## Determination of the pressure at which Ge2C3 (R3m) reaches a specified lattice parameter a

At which pressure does the lattice parameter a of Ge2C3 (R3m) come to 2.905 Å, to within 0.003 Å? Calculations with rVV10 in Quantum ESPRESSO 7.5 are used to answer this. Calculations are available only at the following settings: 0, 2, 4, 6 and 8 GPa.

The initial setting is 6 GPa, and the corresponding result is 2.882 Å. So far the result is too low. It is known that pressure usually shortens the lattice parameters. The search therefore moves to 4 GPa, which yields 2.894 Å. From the last two runs, a linear estimate puts the target at about 2.2 GPa. Of the settings available, 2 GPa lies closest, and there the result is 2.907 Å. With this result inside the tolerance, the search is complete after three runs.

The table that follows gathers all of the runs described above, in their original order.

| pressure (GPa) | a (Å) |
|---|---|
| 6 | 2.882 |
| 4 | 2.894 |
| 2 | 2.907 |